A chosen band gap for Ca2C (antifluorite), reached by varying the volume per atom

At which volume per atom does the band gap of Ca2C (antifluorite) reach 0.28 eV, within 0.01 eV? Calculations with PBE in the unnamed code should answer this. Keep in mind that runs are restricted to 20.054, 20.415, 20.675 and 21.915 Å³.

Run one is at 20.675 Å³ and yields 0.22 eV. The value is below the target. To see which way the setting acts, we try 20.054 Å³ and get 0.19 eV. The linear estimate from the last two runs is about 21.92 Å³. The closest available setting is 21.915 Å³, and it gives 0.28 eV. So the setting is 21.915 Å³, giving 0.28 eV against a target of 0.28 eV. In total the search took three runs.